The biaxial strain in the (0001) plane at which Li5Sb (R32) reaches a desired mean nearest-neighbour distance

At which biaxial strain in the (0001) plane does the mean nearest-neighbour distance of Li5Sb (R32) reach 2.891 Å, within 0.001 Å? Calculations with PBE in GPAW 26.7.0 answer this. Each candidate setting must come from this list: -0.8, 0, +0.8 and +1.6 %.

A first calculation at 0 % yields 2.884 Å.

So far the result is too low, and physics points the way: stretching a crystal usually moves its atoms apart. The search therefore tries +0.8 % and obtains 2.888 Å.

A linear estimate from the last two results points to about +1.40 %. We run the closest setting, +1.6 %, and get 2.891 Å.

That meets the target of 2.891 Å within the tolerance, so no further runs are needed.